# Looking through crystals that contain tin for a set value of minimum direct gap

Our target is a minimum direct gap of 7.7 eV, within 0.3 eV, among 10 crystals that contain tin. The minimum direct gap is calculated one crystal at a time with HSE06@PBE in GPAW. For the structures, we relied on a prior relaxation with r2SCAN. We start from the known mean atomic mass of each candidate:

| candidate | mean atomic mass (u) |
|---|---|
| NaLaSn2O6 (P4/mmm) | 50 |
| HfSiSn2O8 (Immm) | 48 |
| CdSnO2 (P2_1/m) | 66 |
| ZnAl2SnN4 (Pm) | 37 |
| GeSnTe2 (R-3m) | 112 |
| ZrSn2Pb3O9 (Cmmm) | 73 |
| K2SnF6 (Fm-3m) | 35 |
| SnO2 (P6_422) | 50 |
| SnSe2 (Fd-3m) | 92 |
| BaSnF6 (R-3) | 46 |

Earlier results give a guide for crystals that contain tin: when the mean atomic mass is higher, the minimum direct gap is mostly smaller.

1. The first candidate, ZnAl2SnN4, comes out at 2.2 eV.
2. That is too low, so next we take a crystal with a lower mean atomic mass: K2SnF6, whose mean atomic mass is 35 u. It gives 7.9 eV.

So this is the crystal we wanted, and the search ends here.